## Locating a crystal with a given mean nearest-neighbour distance among crystals that contain germanium

Which of 13 crystals that contain germanium has a mean nearest-neighbour distance of 2.5458 Å, within 0.0300 Å? This is found by calculations with r2SCAN in VASP, one candidate at a time.

The candidates are listed below, with their known mean atomic mass.

```json
[
  {"candidate": "SiGe4Sn", "structure": "P3m1", "mean atomic mass (u)": 72.9},
  {"candidate": "Zr2TiGeO8", "structure": "Cm", "mean atomic mass (u)": 35.9},
  {"candidate": "ZrSiGeSnO8", "structure": "Pmmm", "mean atomic mass (u)": 36.6},
  {"candidate": "MgGeO3", "structure": "Pnma", "mean atomic mass (u)": 29.0},
  {"candidate": "CdAu2GeTe4", "structure": "Amm2", "mean atomic mass (u)": 136.2},
  {"candidate": "ZrTiGe2O8", "structure": "P2", "mean atomic mass (u)": 34.4},
  {"candidate": "Ti2Co2SiGe", "structure": "P-6", "mean atomic mass (u)": 52.4},
  {"candidate": "WSiGe", "structure": "Ibam", "mean atomic mass (u)": 94.9},
  {"candidate": "HfGeO4", "structure": "I-4m2", "mean atomic mass (u)": 52.5},
  {"candidate": "Si3Ge2C5", "structure": "R3m", "mean atomic mass (u)": 29.0},
  {"candidate": "AlCo2SiGe2", "structure": "P-4m2", "mean atomic mass (u)": 53.0},
  {"candidate": "MgZnSiGeO6", "structure": "Cc", "mean atomic mass (u)": 28.6},
  {"candidate": "BaAg2GeS4", "structure": "I-42m", "mean atomic mass (u)": 69.2}
]
```

Earlier results for crystals that contain germanium show that those with a higher mean atomic mass mostly have a larger mean nearest-neighbour distance. This is used to guide the choice. The first choice is HfGeO4, with a result of 1.9264 Å. This is too low. So a crystal with a higher mean atomic mass is taken next: WSiGe, with 94.9 u. It gives 2.6148 Å. This is too high. So a crystal with a lower mean atomic mass is taken next: SiGe4Sn, with 72.9 u. It gives 2.4619 Å. The search ends without a match. From the results so far and the search rule, the wanted crystal should have a mean atomic mass between 72.9 u and 94.9 u. No untried candidate falls in this range. The closest result was obtained for WSiGe, at 2.6148 Å.